For WMoO6 (P4cc), which strain along [001] under uniaxial stress gives a band gap of 0.65 eV, within 0.01 eV? We answer this with calculations in SIESTA, using AM05. All structures had first been relaxed with PBEsol, and the calculations were then done on them. Only the settings -1.5, -0.75, 0, +0.75 and +1.5 % are available for calculation.

A first calculation at 0 % yields 0.62 eV. The value is too low. A single run cannot tell us in which direction to move, so we try +0.75 % next, which gives 0.65 eV. That meets the target: at +0.75 % the result is 0.65 eV, found after two runs.